The aim was a volume per atom of 24.9 Å³ for MnGa2Se4 (I-42m), within 0.1 Å³, by adjusting the biaxial strain in the (001) plane. All runs were PBE calculations in GPAW. We can run at -2.4, -1.6, -0.8 and 0 %, but not at anything in between or beyond those.

The first run, at 0 %, gave 25.5 Å³. So far the value had come out too high. As stretching a crystal usually gives it more volume, the sensible next step was -1.6 %, and that run gave 25.1 Å³. Fitting a straight line to the last two runs points to about -2.40 %. The run at -2.4 %, as close to that as the settings allow, gave 24.9 Å³. That falls within the tolerance, so no further runs were needed.